# Identification of a crystal of prescribed change in volume per atom among point defects in crystals that contain rhenium

A change in volume per atom of 1.527 %, to within 0.200 %, is sought among 10 point defects in crystals that contain rhenium. One candidate at a time is calculated with r2SCAN in GPAW. The table below lists the candidates together with their distance to the site's neighbours, as obtained in earlier calculations.

```
candidate   crystal structure                      defect  mean distance to neighbours (Å)
NbReSi                  P-62m                    16.7% Ge                            2.512
ReB2                 P6_3/mmc                      25% Mo                            2.306
RuRe2B2                P4/mbm                       25% W                            2.649
ReW                      Cmmm                      25% Mn                            2.693
Re3MoTe4S4                R3m  Br-doped, cell of 24 atoms                            2.516
HfReSi                  P-62m                    16.7% Ga                            2.714
Ti2ReB2                P4/mbm                       25% F                            2.010
ReMo3                  P4/mmm                    16.7% Ta                            2.731
BaReO3       cubic perovskite                      25% Bi                            2.236
ReMoTe2S2                Imm2                      25% As                            2.653
```

Earlier results for point defects in crystals that contain rhenium show that a larger distance to the site's neighbours mostly goes with a smaller change in volume per atom. This is used to guide the choice of candidates.

The first candidate is Ti2ReB2 with 25% F, and its change in volume per atom comes out as 3.922 %. As the value lies above the target, BaReO3 with 25% Bi is selected, having a larger distance to the site's neighbours of 2.236 Å. It gives 9.581 %. The result for BaReO3 with 25% Bi moved away from the target, contrary to the rule of thumb, so the distance to the site's neighbours is evidently not the only factor. The search is continued. Since the result is too high, a larger distance to the site's neighbours is required. The candidate ReMo3 with 16.7% Ta (2.731 Å) gives 1.581 %. The crystal looked for is thus identified, its result matching the target of 1.527 %.